### Controlling the volume per atom of Ge3C5 (Cm) by pressure

At what pressure does the volume per atom of Ge3C5 (Cm) reach 12.5 Å³ within 0.1 Å³? Runs with optB88-vdW in SIESTA 5.4.2 settle this. Calculations are available only at 0, 1.5, 3 and 6 GPa, so the answer must be chosen from these settings.

The search begins at 6 GPa with a value of 12.1 Å³.
Because pressure lowers the volume per atom, a value that is too low calls for a move to 3 GPa. That setting gives 12.5 Å³.
This agrees with the target of 12.5 Å³ within the tolerance, so the search ends after two runs.